This workflow looks for the thickness of a film with (10-10) faces that brings the mean nearest-neighbour distance of CdS (wurtzite) to 2.488 Å, with a tolerance of 0.002 Å. The calculations use PET-OMat-S in UPET 0.3.1. Runs are available only at the following settings: 7.3, 10.9, 14.5 and 18.1 Å.

The search starts at 10.9 Å, where the result is 2.511 Å.

The value is too high. Since one run alone does not tell which direction lowers it, a second run follows at 14.5 Å, giving 2.525 Å.

The change went the wrong way. Moving to the other side, to 7.3 Å, gives 2.489 Å.

This result is within the tolerance, so the search ends here.